# Finding the share of N replaced by C that gives Ti2N (I4_1/amd) a desired lattice parameter b

We want to find the share of N replaced by C at which Ti2N (I4_1/amd) has a lattice parameter b of 5.9095 Å, to within 0.0030 Å, using MACE-MPA-0 calculations in MACE 0.3.16. Calculations are available only at the following settings: 0, 25, 50, 75 and 100 %.

Starting at 25 %, the result is 5.9155 Å. The value is above the target, but a single run does not show the direction, so we try 50 % next and obtain 5.9397 Å. Since that step took us further from the target, we turn round and try 0 %. It yields 5.8988 Å. Neither 0 % nor 25 % gives a result within the tolerance, although the target of 5.9095 Å lies between their results. Since they are neighbouring settings, there is nothing left to try. We report 25 % as the closest, with 5.9155 Å, and note that a straight line between the two results reaches the target near 16 %.